### Selection by elastic constant C33 from crystals of three elements

For 11 crystals of three elements I look for an elastic constant C33 of 150.8 GPa, allowing 10.0 GPa. The elastic constant C33 is calculated in MACE with MACE-MPA-0, one candidate after another.

From earlier calculations, the candidates have the volumes per atom shown here.

| candidate | structure | volume per atom (Å³) |
|---|---|---|
| SiGe2Sn3 | P3m1 | 28.04 |
| Na5AuSb2 | R-3m | 27.63 |
| Li2MgPb | P6_3/mmc | 22.72 |
| Hf2ZnSi | P4/mmm | 17.59 |
| Ba3GaO5 | I4/mcm | 18.12 |
| ZrCuN2 | R-3m | 11.00 |
| Pd6Si2Ge | P-62m | 14.83 |
| Nb5SiC6 | P31m | 12.79 |
| ZrTiO4 | R-3m | 10.43 |
| Si3PbC4 | P3m1 | 12.41 |
| TiCo4Mo | R-3m | 12.38 |

Earlier results for crystals of three elements show that those with a larger volume per atom mostly have a lower elastic constant C33, and I use this to guide the choice.

For Li2MgPb, the first candidate, the result is 59.4 GPa. That is too low, so I turn to a crystal with a smaller volume per atom: Ba3GaO5, whose volume per atom is 18.12 Å³. It gives 96.4 GPa. On a straight line through the last two results the target lies at a volume per atom of about 11.36 Å³, so I go to ZrCuN2, which comes nearest among the rest at 11.00 Å³. It yields 214.1 GPa. A linear estimate from the last two results places the target near a volume per atom of 14.83 Å³. The closest remaining candidate is Pd6Si2Ge (14.83 Å³). It gives 167.7 GPa. A straight line through the last two results puts the target at a volume per atom of about 16.22 Å³. Of the candidates left, Hf2ZnSi comes nearest with 17.59 Å³, and it gives 145.8 GPa. This is the crystal I was looking for.